We are looking for a crystal among 9 crystals of space group C222 with a formation energy of -3.113 eV/atom, give or take 0.100 eV/atom. Each candidate is calculated in turn with r2SCAN in VASP. We start from the mean nearest-neighbour distance of the candidates, which earlier calculations have already provided.

| candidate | mean nearest-neighbour distance (Å) |
|---|---|
| ZnBe2Cl6 | 2.05 |
| Si2GeO6 | 1.62 |
| ZnBe2F6 | 1.58 |
| ZnBe2Br6 | 2.22 |
| Zn3Te2Se | 2.60 |
| Ti2TaNbO8 | 1.99 |
| In4CuAgAs2Te4 | 2.64 |
| Ti2SnO6 | 1.82 |
| Ga6SbAsP4 | 2.40 |

Earlier results for crystals of space group C222 show that those with a larger mean nearest-neighbour distance mostly have a higher formation energy. We use that to pick the next candidate.

1. Starting with Ti2SnO6, we get -2.611 eV/atom.
2. That is too high, so we pick a crystal with a smaller mean nearest-neighbour distance next: Si2GeO6, whose mean nearest-neighbour distance is 1.62 Å. It gives -2.599 eV/atom.
3. The result for Si2GeO6 moved away from the target, against the rule of thumb, so the mean nearest-neighbour distance is not all that counts here. We carry on with the search. To bring the value down, we choose a crystal with a smaller mean nearest-neighbour distance, namely ZnBe2F6 (1.58 Å). The result is -3.135 eV/atom.

So this crystal matches within the tolerance, and the search stops here.